**Choosing biaxial strain in the (001) plane to set the in-plane stress of Al3Cu4 (C2/m)**

I search for the biaxial strain in the (001) plane that brings the in-plane stress of Al3Cu4 (C2/m) to 1.677 GPa ± 0.200 GPa, calculating with PET-OMat-S in UPET 0.3.1. The settings I can compute are limited to -2, -1, +1 and +2 %.

My first run is at +2 %. It gives 2.389 GPa.

My current result is too high, and more stretching needs more tensile stress. I therefore chose +1 % and obtained 1.230 GPa.

I stop here without a hit. The target, 1.677 GPa, falls between the results for the adjacent settings +1 % and +2 %, and neither result is close enough. I record +1 % as the closest, with 1.230 GPa, and a linear estimate of about +1.4 % for the point where 1.677 GPa would be reached.